## Matching a target Young's modulus in BaTiO3 (R3m) by varying the pressure

The task is set for BaTiO3 (R3m). At which pressure does its Young's modulus come to 226.9 GPa, within 9.0 GPa? Calculations with PBEsol in VASP are used to answer this. No settings other than 0, 4, 8 and 16 GPa can be used for the runs.

At 16 GPa, a first value of 363.5 GPa is obtained. Too high a value was returned by the first run. That run had been made at an extreme setting. For this reason the remaining candidates all lie on one side, and 8 GPa is taken next. The result is 249.8 GPa. The last change helped, but not enough. So the search goes further, to 0 GPa. There, 155.1 GPa is found. One result at 0 GPa and one at 8 GPa enclose the target. So the next run is made at 4 GPa, giving 204.8 GPa. No setting meets the tolerance. The target of 226.9 GPa lies between the results of 4 GPa and 8 GPa, which are neighbours among the available settings. Neither result is close enough. The nearest is obtained with 4 GPa, at 204.8 GPa. A straight line between the two results reaches the target at about 6.0 GPa.